Runs in Quantum ESPRESSO with PBEsol are used to find the strain along [001] under uniaxial stress at which the mean nearest-neighbour distance of Ca3SbN (Pm-3m) comes to 2.6017 Å, to within 0.0004 Å. The choice is restricted to -1.6, -0.8, 0, +0.8 and +1.6 %.

First run at 0 %: the result is 2.6007 Å. So far the result is too low. It is known that stretching a crystal usually moves its atoms apart. The search therefore moves to +1.6 %, which gives 2.6029 Å. A straight line through the last two runs reaches the target at about +0.73 %. The nearest available setting, +0.8 %, gives 2.6018 Å. This lies close enough to the target of 2.6017 Å, and the search stops after three runs.

For reference, the runs above in the order they were made.

```
strain (%)  mean nearest-neighbour distance (Å)
0                                        2.6007
1.6                                      2.6029
0.8                                      2.6018
```